Among 15 films that contain selenium, we look for one whose electron affinity comes to 3.749 eV within 0.070 eV, calculating the electron affinity with PBE in GPAW for one candidate after another. As a starting point, the following table lists the band gap for each candidate, as known from earlier calculations.

```
candidate             crystal structure                     film  band gap (eV)
ZnCd2Se3(100)                     I-4m2                    6.4 Å          1.481
Zn2TeSe(11-20)                      R3m                    4.2 Å          2.354
CsRbLu2Se4(010)                    C2/m                    4.2 Å          2.487
Ga4TeSe5(010)                         –  12 Å, Te at the surface          1.175
In2CdSe4(101)                     I-42m                   10.6 Å          1.018
Cd2TeSe(11-20)                     P3m1                    9.1 Å          1.482
Pb6SeS5(100)                       C2/m                   12.8 Å          1.109
MgPbSeS(11-20)                      R3m                    6.1 Å          0.793
SrMgTeSe(11-20)                     R3m                    4.3 Å          2.108
Cd3Se2S(110)                     Cmc2_1                    8.5 Å          1.597
Zn2CdSeS2(100)                     Imm2                    6.0 Å          1.863
BaSeS(010)                           Cc                    4.9 Å          1.670
Cd3TeSeS(11-20)                    P3m1                    4.4 Å          1.966
Mg3Cd3Te2SeS3(10-10)               P31m                   13.0 Å          1.769
GeSnTeSe(11-20)                     R3m                   10.6 Å          0.535
```

Earlier results for films that contain selenium show that those with a larger band gap mostly have a smaller electron affinity. This guides the choice among the candidates.

Taking SrMgTeSe(11-20) as the first candidate, we obtain an electron affinity of 2.640 eV. As the last result is too low, we move to Pb6SeS5(100), whose band gap is smaller at 1.109 eV, and obtain 3.427 eV. A linear estimate through the last two points gives a band gap of about 0.700 eV for the target. The remaining candidate closest to this is MgPbSeS(11-20), with 0.793 eV, and the calculation gives 3.777 eV. With this value inside the tolerance, the crystal in question has been found.